We sought the biaxial strain in the (111) plane at which the volume per atom of Si3SnC4 (P-43m) reaches 11.760 Å³ within 0.020 Å³, using PBEsol calculations in VASP. Calculations are available only at the following settings: -1, -0.5, 0, +0.5 and +1 %.

The first run, at 0 %, gives 11.566 Å³. It is known that stretching a crystal usually gives it more volume. As the value so far was too low, the search moved to +0.5 %, where the result was 11.664 Å³.

A linear estimate from the last two results places the target near +0.99 %. At the closest available setting, +1 %, we obtain 11.763 Å³. With the target of 11.760 Å³ reproduced within the tolerance, the search is complete.

The calculations described above are listed in the following table in the order in which they were performed.

| strain (%) | volume per atom (Å³) |
|---|---|
| 0 | 11.566 |
| 0.5 | 11.664 |
| 1 | 11.763 |